# Finding a target electron affinity among sheets that contain cadmium

Out of 9 sheets that contain cadmium, we want one whose electron affinity comes to 3.82 eV, with a tolerance of 0.03 eV. The electron affinity is computed with HSE06@PBE in GPAW 26.7.0, one candidate after another. Structure relaxation was done beforehand, using PBE.

For each candidate, the band gap is known from previous calculations:

```json
[
  {"candidate": "CdSnCl4", "band gap (eV)": 3.936},
  {"candidate": "MgZnCd2Cl8", "band gap (eV)": 5.443},
  {"candidate": "CaCdCl4", "band gap (eV)": 5.380},
  {"candidate": "CdCl2", "band gap (eV)": 5.179},
  {"candidate": "MgCdHg2Br8", "band gap (eV)": 3.211},
  {"candidate": "AlInCdTe4", "band gap (eV)": 0.848},
  {"candidate": "AlInCdSe4", "band gap (eV)": 1.205},
  {"candidate": "CdI2", "band gap (eV)": 3.351},
  {"candidate": "CdH2O2", "band gap (eV)": 3.901}
]
```

Among sheets that contain cadmium, a larger band gap mostly goes with a smaller electron affinity, according to earlier results. That helps us decide which candidate to try.

First we calculate MgCdHg2Br8 and get 4.61 eV.

Since the result is too high, the next candidate should have a larger band gap. We take CdCl2 (5.179 eV) and get 3.83 eV.

This crystal meets the target of 3.82 eV within the tolerance, so we stop after two runs.